**Finding the right formation energy among crystals that contain gallium**

We looked among 16 crystals that contain gallium for one whose formation energy came to −2.64 eV/atom, within 0.10 eV/atom, calculating one candidate after another with PBEsol in Quantum ESPRESSO 7.5. Previous calculations supplied the starting point, namely the volume per atom of each candidate, listed here.

| candidate | volume per atom (Å³) |
|---|---|
| Ga5B2N7 (R3m) | 9.818 |
| Ga2SbP3 (I-4m2) | 22.977 |
| Ba3NbGa3Si2O14 (P321) | 14.115 |
| Sc2AlGaN4 (I-4) | 12.496 |
| Ga3InP4 (P-43m) | 21.371 |
| YSc3GaInN6 (Cm) | 11.718 |
| Sc3GaN4 (Pmmm) | 10.765 |
| GaIn3Sb2As2 (P3m1) | 29.913 |
| GaInCdSe4 (I-4) | 26.264 |
| AlGaAsP (Pmc2_1) | 21.483 |
| TiAl2GaO6 (R3) | 9.390 |
| Ga2AsP (P3m1) | 21.366 |
| GaAuSe2 (P3m1) | 25.057 |
| Al2GaAsN4 (Pm) | 11.520 |
| Ga2SeS2 (Imm2) | 22.125 |
| GaAlAs2 (I-42d) | 22.804 |

For crystals that contain gallium, earlier results suggested that a larger volume per atom usually meant a higher formation energy, so the search followed that lead.

The first candidate was GaAlAs2, with a formation energy of −0.37 eV/atom.

Since the value was above the target, Ga5B2N7 was tried next, with a smaller volume per atom of 9.818 Å³. The result was −0.52 eV/atom.

That was too high, so the next candidate had a smaller volume per atom: TiAl2GaO6, with 9.390 Å³. It gave −2.69 eV/atom.

The match was close enough to −2.64 eV/atom, and the search among the crystals ended with this one.